Which of 9 crystals of space group C222 has a mean nearest-neighbour distance of 1.7920 Å, to within 0.0500 Å? To answer this, the mean nearest-neighbour distance is calculated with PBE in GPAW for one candidate at a time.

The following table lists the candidates together with their known mean atomic mass.

| candidate | mean atomic mass (u) |
|---|---|
| AgPdSn8 | 116.40 |
| V2H | 34.30 |
| Nb2Al5Ga | 48.81 |
| AuHgSn8 | 134.72 |
| AuHgGe8 | 97.86 |
| ZrSi2O6 | 27.04 |
| TaNb2Si6 | 59.47 |
| AuHgPb8 | 205.52 |
| TiTa2Si4Ge2 | 74.15 |

The choice is guided by a trend in earlier results for crystals of space group C222: those with a higher mean atomic mass mostly show a larger mean nearest-neighbour distance. The first candidate is Nb2Al5Ga, for which the mean nearest-neighbour distance comes out as 2.7146 Å. The result lies above the target. A candidate with a lower mean atomic mass is therefore selected, namely ZrSi2O6, at 27.04 u, and its calculation yields 1.6736 Å. Drawing a straight line through the two most recent results, the target corresponds to a mean atomic mass of approximately 29.52 u. The closest remaining candidate is V2H, at 34.30 u, which gives 1.7923 Å. The result matches the target of 1.7920 Å, so this crystal is the one sought.